# Screening crystals that contain indium for a target maximum zone-centre phonon frequency without LO shift

Which of 9 crystals that contain indium has a maximum zone-centre phonon frequency without LO shift of 502 cm⁻¹, within 10 cm⁻¹? I calculate the maximum zone-centre phonon frequency without LO shift candidate by candidate with MACE-MPA-0 in MACE.

The table lists the known mean atomic mass of each candidate.

| candidate | structure | mean atomic mass (u) |
|---|---|---|
| GaInCdS4 | P222 | 61 |
| ScAlIn2N4 | R3m | 45 |
| Ca3Zr3In2C2 | P-4m2 | 65 |
| InNi2Bi | Immm | 110 |
| InFe2Co4Sb | R-3m | 73 |
| Y6ZnInC2 | P4/mmm | 74 |
| Y3In2N5 | R-3m | 57 |
| ZrIn3N4 | Pm-3m | 61 |
| InTe | rock salt | 121 |

Among crystals that contain indium, a higher mean atomic mass has mostly gone with a lower maximum zone-centre phonon frequency without LO shift in earlier results. I let this guide my choice. The first candidate is ScAlIn2N4, which gives 633 cm⁻¹. The last value is too high. I continue with Ca3Zr3In2C2, whose mean atomic mass of 65 u is higher, and get 449 cm⁻¹. Too low. The next candidate has a lower mean atomic mass: Y3In2N5 (57 u). The result is 499 cm⁻¹. With this crystal the target is met, and I end the search after three runs.